Search over strain along [001] under uniaxial stress for a target uniaxial stress in Ga2AsP (Cm)

Using PBEsol in VASP, the strain along [001] under uniaxial stress is varied until the uniaxial stress of Ga2AsP (Cm) lies within 0.30 GPa of -3.29 GPa. Only the settings -2, -1, +1 and +2 % were available for the runs.

Starting at +2 %, the calculation gives 3.09 GPa. So far the result is too high, and because more stretching needs more tensile stress, the search moves to +1 %. There the calculation gives 1.58 GPa.

A straight line through the last two runs reaches the target at about -2.2 %. The nearest available setting is -2 %, which gives -3.33 GPa. With this value inside the tolerance, the search stops after three runs.